The aim is to find, among 11 crystals that contain tungsten, one with an elastic constant C44 of 147.68 GPa to within 5.00 GPa. I compute the elastic constant C44 for one candidate at a time using PET-OMAD-S in UPET. The formation energy of each candidate is known from earlier calculations and is listed in the table below.

| candidate | formation energy (eV/atom) |
|---|---|
| Ti5Ru4W (P4/mmm) | −0.59 |
| TaW2Mo (P4/mmm) | −0.06 |
| CuW (P4/nmm) | 0.30 |
| HfAlWC (P-6m2) | −0.41 |
| NbAl10W (R-3) | −0.20 |
| Ta3WSi4C8 (I-4m2) | 0.21 |
| HfVWC3 (P3m1) | −0.47 |
| ZrVWC3 (P3m1) | −0.45 |
| TiTaWC3 (I4mm) | −0.55 |
| TaNbW2 (P4/mmm) | −0.05 |
| TaW4CN4 (P-6m2) | −0.53 |

Since earlier results for crystals that contain tungsten mostly pair a higher formation energy with a lower elastic constant C44, I use the formation energy to pick which candidate to try. A first calculation for HfVWC3 yields 209.75 GPa. With the result above the target, I move to TaW2Mo, whose formation energy of −0.06 eV/atom is higher. The calculation gives 89.18 GPa. From a linear estimate based on the last two results, I expect the target near a formation energy of −0.26 eV/atom. The nearest remaining candidate is NbAl10W, at −0.20 eV/atom, which yields 103.92 GPa. The result falls short of the target. I therefore choose ZrVWC3, whose formation energy is lower at −0.45 eV/atom, and obtain 205.50 GPa. Following a straight line through the last two results, the target should lie near a formation energy of −0.31 eV/atom. The closest remaining candidate, HfAlWC at −0.41 eV/atom, gives 126.43 GPa. For a target of 147.68 GPa, the results so far narrow the expected formation energy to the interval from −0.45 eV/atom to −0.41 eV/atom. None of the untried candidates lies within this interval, and the search therefore ends without a hit. The best result, obtained for HfAlWC, was 126.43 GPa.